For ZnSiN2 (R3m), the biaxial strain in the (0001) plane is sought at which the volume per atom equals 10.05 Å³ within 0.02 Å³. All runs use PET-MAD-S 1.6 in UPET. The data cover the settings -2.4, -1.6, -0.8 and 0 % and no others.

A first calculation at -1.6 % returns 10.19 Å³. The value so far is too high. Since stretching a crystal usually gives it more volume, the next setting is -2.4 %, on the side this points to. It gives 10.06 Å³. Here the result is close enough to 10.05 Å³ to fall within the tolerance, which ends the search.